**Target elastic constant C11 within crystals that contain boron**

Among 13 crystals that contain boron, one with an elastic constant C11 of 110 GPa within 8 GPa is sought. PET-OMat-S calculations in UPET, one candidate at a time. Earlier calculations give the volume per atom of each candidate:

| candidate | volume per atom (Å³) |
|---|---|
| ScGe3B3 (R3m) | 16.90 |
| AgPt3B (P6/mmm) | 14.91 |
| AlGa4B3As4N4 (P3m1) | 14.13 |
| ScFe3B2 (P6/mmm) | 10.59 |
| TaNb2B2 (P4/mbm) | 12.83 |
| GaB2Sb2As (P3m1) | 19.97 |
| In2BAsP2 (I-4m2) | 21.54 |
| CaZrPd6B (P4mm) | 16.14 |
| Sc6SiSnB (P-6) | 20.15 |
| LiPt3B (P6/mmm) | 14.59 |
| ZrAg3B2 (P6/mmm) | 14.68 |
| AlGa2BSb4 (R3m) | 27.09 |
| YAg3B (Pm-3m) | 18.00 |

For crystals that contain boron, earlier results link a larger volume per atom mostly to a lower elastic constant C11. The choice of candidates follows this.

First candidate: Sc6SiSnB, 124 GPa. Above the target, so a larger volume per atom is tried next. In2BAsP2, at 21.54 Å³, gives 106 GPa. Close enough to 110 GPa, so this is the crystal sought.